## Tuning the density of Si5Sn3 (Cm) by share of Sn replaced by Ge

Target: a density of 3.73 g/cm³ for Si5Sn3 (Cm), within 0.03 g/cm³. Calculations with AM05 in SIESTA search over share of Sn replaced by Ge. The search is limited to runs at 0, 33.3, 66.7, 83.3 and 100 %.

The first run, at 0 %, gives 4.07 g/cm³. The first run used the extreme setting and gave a value that is too high, so only settings on one side remain. The next is 33.3 %, which gives 3.90 g/cm³. On a straight line through the last two points, the target lies at about 67 %. A run at the nearest setting, 66.7 %, gives 3.71 g/cm³. That meets the target of 3.73 g/cm³ within tolerance. The search stops here, after three runs.